At what strain along [001] under uniaxial stress does the density of Cu5Pt (Cmmm) reach 11.613 g/cm³, within 0.004 g/cm³? We answer this with r2SCAN calculations in VASP. Runs are limited to -2, -1, 0, +1 and +2 %, and no intermediate settings are available.

Starting at 0 %, we obtain 11.634 g/cm³. So far the value is too high. It is known that stretching a crystal usually lowers its density. The search therefore moves to +1 %, which gives 11.610 g/cm³.

The deviation from the target is now within the tolerance. In all, two runs were made. Interpolated between the calculated points, 11.613 g/cm³ is reached at about +0.88 %.